Of 11 gallium-doped crystals, one is sought whose change in volume per atom comes to 2.62 %, within 0.08 %. Each candidate is calculated in turn with MACE-MPA-0+D3(BJ) in MACE 0.3.16. The table gives the distance to the site's neighbours of the candidates, known from earlier calculations.

```
candidate    crystal structure                                                                defect  mean distance to neighbours (Å)
LiC                       Immm                                            Ga-doped, cell of 32 atoms                            1.845
ZnN2O6                    Pa-3                                            Ga-doped, cell of 36 atoms                            2.049
BaSi2                   P4_332                                            Ga-doped, cell of 24 atoms                            2.482
W4Se7S                    P3m1                                            Ga-doped, cell of 36 atoms                            2.541
AlInCdO4                   R3m                                            Ga-doped, cell of 28 atoms                            1.972
Zn3CdHg2Te6               P3m1                                            Ga-doped, cell of 36 atoms                            2.727
Zn2HgTe2Se                P3m1                                            Ga-doped, cell of 24 atoms                            2.637
HfSnSe4                  P-3m1                                            Ga-doped, cell of 24 atoms                            2.642
MgTe                    I4/mmm   Ga-doped, +1.5% biaxial strain in the (001) plane, cell of 32 atoms                            2.935
MgO                  rock salt                                            Ga-doped, cell of 32 atoms                            2.218
MnAlFe2                   Immm  Ga-doped, +0.75% biaxial strain in the (100) plane, cell of 32 atoms                            2.454
```

For gallium-doped crystals, earlier results link a larger distance to the site's neighbours to a smaller change in volume per atom in most cases. The choice of the next candidate follows this trend.

1. The search starts with Ga-doped ZnN2O6, which gives 0.01 %.
2. Since the value lies below the target, Ga-doped LiC is chosen next for its smaller distance to the site's neighbours of 1.845 Å. It yields 2.58 %.

Its result meets the target of 2.62 % within the tolerance, and the search among the crystals ends.